At which share of In replaced by Al does the lattice parameter c of In2AsP (Cm) come to 6.95 Å, within 0.03 Å? We answer this with r2SCAN runs in VASP 6.6.1. The setup allows runs at 0, 25, 62.5, 75 and 100 % and at no other settings.

The run at 25 % gives 7.21 Å. The result lies above the target. To find out which way to go, we run at 62.5 % and get 7.02 Å. From the last two runs a straight line gives roughly 76 %. We take 75 % as the nearest setting. Result: 6.95 Å. The value is close enough to 6.95 Å, so the search closes after three runs.